Among 13 crystals that contain silicon, we seek one whose lattice thermal conductivity at 300 K is 47.13 W/(m K) within 3.00 W/(m K), calculating candidates one by one with PBEsol in the unnamed code.

Earlier calculations give the transverse speed of sound of each candidate, listed in the table below.

| candidate | structure | transverse speed of sound (km/s) |
|---|---|---|
| Si4Ge | C2/m | 4.46 |
| Si5Sn | P3m1 | 3.77 |
| Si3N4 | P6_3/m | 6.09 |
| SiGePb | C2/m | 2.10 |
| SiGe5N8 | R-3m | 5.38 |
| SiGe | R-3m | 3.78 |
| AgSi2P3 | Imm2 | 3.32 |
| Si7Ge | P-43m | 4.68 |
| CuSi2P3 | Imm2 | 4.11 |
| Si3Ge11 | R3m | 3.33 |
| CdSiAs2 | I-42d | 2.52 |
| Hf2SiSnO8 | Immm | 3.58 |
| Si5Ge3 | P-43m | 4.04 |

For crystals that contain silicon, earlier results link a higher transverse speed of sound with a higher lattice thermal conductivity at 300 K in most cases, which indicates where to look next.

The first candidate is Si7Ge, with a lattice thermal conductivity at 300 K of 54.83 W/(m K). Since the result exceeds the target, the next choice is Si4Ge, whose transverse speed of sound of 4.46 km/s is lower. It yields 46.20 W/(m K). With this result the crystal sought is found, and no further candidates are examined.